In this part I wanted to find out at which pressure the mean nearest-neighbour distance of AlBiO3 (R3c) reaches 1.964 Å, within 0.001 Å. To answer this I ran calculations with PBEsol in GPAW. Only 0, 2.5, 5 and 10 GPa could be used as settings in my runs.

The first calculation was at 0 GPa, and the result was 1.974 Å. The value so far was too high. Since pressure usually brings the atoms closer together, I moved to 5 GPa, which gave 1.969 Å.

I drew a straight line through my last two results, which crosses the target near 10.0 GPa. The nearest setting available was 10 GPa, giving 1.964 Å. At 10 GPa I got 1.964 Å, which meets the target, so the search ended here after three runs.